Finding the pressure at which ZrHfPb2O6 (P4/mmm) reaches a given lattice parameter c

Consider ZrHfPb2O6 (P4/mmm). Calculations with PBE in Quantum ESPRESSO are used to find the pressure at which its lattice parameter c equals 8.2807 Å, to within 0.0100 Å. In this exercise the calculations can be carried out only at the settings 0, 4, 8 and 16 GPa, so the answer must be chosen from among these values.

At 0 GPa, the starting point, the result is 8.3503 Å. So far the value is too high. Since pressure usually shortens the lattice parameters, the next setting should lie on the side that corrects this, and we therefore try 8 GPa, which gives 8.2250 Å. If the last two results are joined by a straight line, the target falls at about 4.4 GPa. We calculate at 4 GPa, the available setting nearest to it, and get 8.2846 Å. The run at 4 GPa gives 8.2846 Å, which is close enough to 8.2807 Å, so the search ends after three runs.